Which of the 9 crystals of three elements has a minimum direct gap within 0.040 eV of 1.241 eV? I calculated the candidates in turn with MS2, using GPAW 26.7.0. These values refer to structures relaxed beforehand with PBEsol. For guidance, the table gives the known mean atomic mass of every candidate.

```
candidate                  mean atomic mass (u)
AlGa2P3 (Cc)                                 43
InAlN2 (Pm)                                  42
NaSbO2 (P4mm)                                44
HfNiGe (half-Heusler)                       103
GaCuO2 (R-3m)                                41
In3IBr2 (P-6m2)                             105
Al2GaN3 (I-4m2)                              28
PbTiO3 (cubic perovskite)                    61
Ga2CoO4 (spinel)                             37
```

For crystals of three elements, previous results indicate that the mean atomic mass and the minimum direct gap tend to move in opposite directions: where the mean atomic mass is higher, the minimum direct gap is mostly smaller. This informs the order of candidates. The first candidate is GaCuO2, with a calculated minimum direct gap of 2.060 eV. The value is too high. Moving to a higher mean atomic mass, the next candidate was PbTiO3, with 61 u, and it gave 1.839 eV. Since the result is above the target, I chose a crystal with a higher mean atomic mass, namely HfNiGe (103 u), which gave 1.257 eV. This crystal is therefore the one that was sought.